We want to find the pressure at which Cr4AlCuS8 (F-43m) has a mean nearest-neighbour distance of 2.27 Å, to within 0.01 Å. The calculations use PBEsol in SIESTA 5.4.2. Only the settings 0, 4, 8 and 12 GPa can actually be computed here.

At 0 GPa, the first result is 2.30 Å. The current value is too high. From physics, pressure usually brings the atoms closer together, so the search moves on to 8 GPa. The result is 2.24 Å. The last two runs, joined by a straight line, point to roughly 4.0 GPa. We take 4 GPa, the nearest option, which gives 2.27 Å. That meets the target, so we stop after three runs.